Task: find the share of Sr replaced by Ba that brings the lattice parameter c of SrZrO3 (Pnma) to 5.98 Å. The result may deviate by 0.01 Å. We compute with PBE in CP2K 2026.2. We can run the calculation at 0, 25, 50 and 75 %, and at no other setting.

We start at 25 %. The result is 5.91 Å. This is too low. One run does not show which way to go. A second run at 50 % gives 5.96 Å. This moved toward the target but did not reach it. The next setting is 75 %, beyond the last. It yields 5.99 Å. The result is close enough to 5.98 Å. No further run is needed.